## Search over strain along [001] under uniaxial stress for a set band gap of Al2GaP3 (Cm)

The question is which strain along [001] under uniaxial stress brings the band gap of Al2GaP3 (Cm) to 3.05 eV, within 0.01 eV. Calculations with PBE0@PBE in GPAW 26.7.0 answer it. All crystal structures come from an earlier relaxation with PBE. The available settings are 0, +1.5, +3 and +4.5 %. No others can be run.

At +3 %, the first result is 2.88 eV.

The result lies below the target. With one point, the trend is unknown. The next run, at 0 %, gives 3.04 eV. This is close enough to 3.05 eV. The search is complete.